I search for the pressure that brings the change in volume per atom of Ca2AuN (Heusler) to −5.5 % ± 0.4 %, calculating with LAK in VASP. I can run calculations only at the following settings: 2.5, 5, 7.5 and 10 GPa.

My first run is at 2.5 GPa. It gives −2.7 %. My first run used the setting at one end of the range, and its result came out too high. That leaves only settings on one side, so I ran 7.5 GPa next, which gives −8.2 %. The linear estimate from the last two runs is about 5.0 GPa. I run the closest setting, 5 GPa, and get −5.7 %. The value is close enough to −5.5 %, so I end the search after three runs.